At which share of P replaced by As does the density of Al3InP4 (I-42m) come to 3.8 g/cm³, within 0.1 g/cm³? The search answers this with GFN1-xTB calculations in tblite. Calculations are available only at 0, 25, 50 and 75 %.

The starting point is 0 %. There the value is 2.9 g/cm³.

The first run used an extreme setting. Its value was too low. Only settings on one side remain. The next run uses 50 %. It gives 3.8 g/cm³.

The target of 3.8 g/cm³ is reached within the tolerance. The search ends after two runs.